The aim is to find the biaxial strain in the (0001) plane at which Sc2Ge2Te5 (P-3m1) has a band gap of 0.57 eV, within 0.01 eV. The band gap is calculated with rev-vdW-DF2 in Quantum ESPRESSO. Calculations are available only at -2.25, -1.5, -0.75 and 0 %.

The first run, at 0 %, gives 0.63 eV. The value from the first run, at the end of the range, is too high. The search therefore continues on the one remaining side with −1.5 %, which yields 0.47 eV. A straight line through the two latest runs meets the target at roughly −0.56 %. The next run is therefore at −0.75 %, the nearest available setting, giving 0.57 eV. The result lies within the tolerance, so the search stops here.